For Co5Si3Ge2 (P4/mmm), we search for the biaxial strain in the (001) plane that yields a density of 7.51 g/cm³ within 0.01 g/cm³, running PBE calculations in VASP. Only the settings -0.5, 0, +0.5 and +1 % enter the calculations, so the answer must come from among them.

A first run at 0 % returns 7.56 g/cm³. The search now has a value that is too high. Because stretching a crystal usually lowers its density, it turns to +0.5 %, and this run produces 7.53 g/cm³. The linear estimate from the last two runs points to about +0.83 %. We run the nearest available setting, +1 %, and obtain 7.51 g/cm³. This is within the tolerance of the target value, so the search ends.